Search over biaxial strain in the (110) plane for a target density in ZrW2 (cubic Laves)

For ZrW2 (cubic Laves) we set out to find the biaxial strain in the (110) plane at which its density reaches 13.864 g/cm³, within 0.010 g/cm³, by calculation with PBEsol in the unnamed code. The calculations could only be carried out at -1, -0.5, 0, +0.5 and +1 %, so the answer has to be read from these settings.

Our starting point was 0 %, where the calculation gave 14.006 g/cm³.
The value obtained so far was too high, and since stretching a crystal usually lowers its density, the search moved to +0.5 %, which gave 13.931 g/cm³.
From a linear estimate based on the last two runs we expected the target at about +0.95 %, so we ran at +1 %, the closest setting available, and obtained 13.857 g/cm³.
The result matches the target of 13.864 g/cm³ within the tolerance, and with three runs made the search was finished.